### Al4CuRu (P4/mmm): setting the volume per atom by biaxial strain in the (001) plane

Search log for Al4CuRu (P4/mmm): which biaxial strain in the (001) plane gives a volume per atom of 16.1 Å³, with a tolerance of 0.1 Å³? Each point is a PBEsol calculation in VASP 6.6.1. We can run at -1, 0, +1 and +2 %, with nothing in between.

The search starts at 0 %, which gives 16.4 Å³.

Because stretching a crystal usually gives it more volume, a value that is too high means stepping toward -1 %. Result: 16.1 Å³.

Close enough to 16.1 Å³. Done after two runs.